Screening of crystals that contain nitrogen by minimum direct gap

Which of 9 crystals that contain nitrogen has a minimum direct gap of 9.874 eV, within 0.200 eV? Candidates were calculated one at a time with HSE06 in the unnamed code. The candidates, with their mean nearest-neighbour distance from earlier calculations, were as follows.

```
candidate	mean nearest-neighbour distance (Å)
TaZn2N3 (Cmc2_1)	1.96
Ga4SbAs4N (R3m)	2.35
HC2N3 (Cmc2_1)	1.30
Y3Sc2GaN6 (C2/m)	2.25
NbAuN2 (R-3m)	2.06
BN (wurtzite)	1.55
Sc2GaN3 (C2/c)	2.17
Ga3AsN2 (Cmc2_1)	2.05
Ge2N2O (Cmc2_1)	1.78
```

For crystals that contain nitrogen, a larger mean nearest-neighbour distance had mostly gone with a smaller minimum direct gap in earlier results, and this was used to decide which candidate to try.

First, Sc2GaN3 was calculated: 2.581 eV.

Too low, so the search moved to a smaller mean nearest-neighbour distance, choosing BN at 1.55 Å. It gave 10.013 eV.

This was the crystal that was sought, and the search stopped after two runs.